We look for the biaxial strain in the (0001) plane at which ZrHfS4 (P-3m1) has a minimum direct gap of 1.19 eV. A deviation of up to 0.01 eV is accepted. Each run is an LDA calculation with FLEUR. The geometries come from an earlier relaxation with PBE+D3(BJ). Runs can be done at -1.6, -0.8, 0, +0.8 and +1.6 % and nowhere else. Any answer has to come from one of these settings.

We start at 0 %. The result is 1.30 eV.

This is too high. One run does not show which way to go, so we try +1.6 % next. It gives 1.19 eV. This matches 1.19 eV within the tolerance. No further runs are needed.